We ask at which pressure the density of InP (zinc blende) reaches 4.675 g/cm³, within 0.020 g/cm³. We answer this with GFN1-xTB calculations in tblite. Calculations are available only at 0, 2, 4 and 8 GPa.

Our first run uses 0 GPa and returns 4.540 g/cm³. The result to date is too low. The next step follows from the fact that pressure raises the density. Setting 4 GPa gives 4.780 g/cm³. A straight line through the last two runs reaches the target near 2.2 GPa. The nearest available setting is 2 GPa. It gives 4.667 g/cm³. This agrees with the target within the tolerance, and the search ends.